The task is to find the biaxial strain in the (0001) plane at which GaGe2SbTe5 (P3m1) has a volume per atom of 27.9 Å³. A result within 0.1 Å³ counts. We use rev-vdW-DF2 in VASP. Runs are possible at -2, -1, 0, +1 and +2 %, and at no other setting.

First try: 0 %. This gives 28.4 Å³. We are too high at the moment. Recall that stretching a crystal usually gives it more volume. This points us to -1 %, which gives 28.1 Å³. From a straight line through the last two results, we expect the target near -1.7 %. The nearest setting on offer is -2 %. There we get 27.9 Å³. The result lies within the tolerance. The search is over after three runs.